PBEsol calculations in the unnamed code are used to find, among 10 crystals that contain titanium, one with a shear modulus of 215.5 GPa. A result within 7.0 GPa counts as a match. Candidates are calculated one by one. Earlier calculations provide these values of the formation energy:

| candidate | structure | formation energy (eV/atom) |
|---|---|---|
| HfTiGe | P4/nmm | −0.4532 |
| HfTiMo2N4 | P2/m | −1.1083 |
| Ti2Ta3 | I4/mmm | 0.0899 |
| TiNb2C3 | P-3m1 | −0.7513 |
| TiNbAlW | P4mm | −0.2289 |
| TiGaRu2 | P4/mmm | −0.6114 |
| Ti3In3Ir2 | P-62m | −0.5450 |
| TiGa2Ag | P4/mmm | −0.3342 |
| HfTi2TaN4 | I-4m2 | −1.6975 |
| Ti6AlInC2 | P4/mmm | −0.6436 |

Earlier results for crystals that contain titanium show that a higher formation energy mostly goes with a lower shear modulus. This guides the choice of candidates. The first candidate is Ti2Ta3. Its shear modulus comes out at 29.4 GPa. Too low. HfTiMo2N4 is chosen next for its lower formation energy of −1.1083 eV/atom. The result is 210.7 GPa. The search ends with this crystal, after two runs. Its result is within the tolerance.